The search covers 8 crystals that contain phosphorus, with a target Fermi velocity of 9.79 ×10⁵ m/s and a tolerance of 0.30 ×10⁵ m/s. The Fermi velocity of one candidate at a time is calculated with LDA in GPAW 26.7.0. Prior to these calculations, the structures were relaxed with r2SCAN. For every candidate, the mean atomic mass is known in advance, as listed here.

| candidate | structure | mean atomic mass (u) |
|---|---|---|
| ZnHgP | half-Heusler | 98.98 |
| Ga2PN | P-3m1 | 46.11 |
| BP | NiAs type | 20.89 |
| B2PN | P-3m1 | 16.65 |
| NbP | WC type | 61.94 |
| IrPbAsP | P3m1 | 126.33 |
| Al2PN | P-3m1 | 24.74 |
| MgNiPI | Pmm2 | 60.22 |

Earlier results for crystals that contain phosphorus show that a higher mean atomic mass mostly comes with a lower Fermi velocity. This trend guides the choice of candidates. First, BP is calculated. Its Fermi velocity is 10.47 ×10⁵ m/s. Since the value exceeds the target, a crystal with a higher mean atomic mass is chosen next. This is Al2PN, at 24.74 u, which gives 9.97 ×10⁵ m/s. This lies inside the tolerance, which identifies this crystal as the one sought.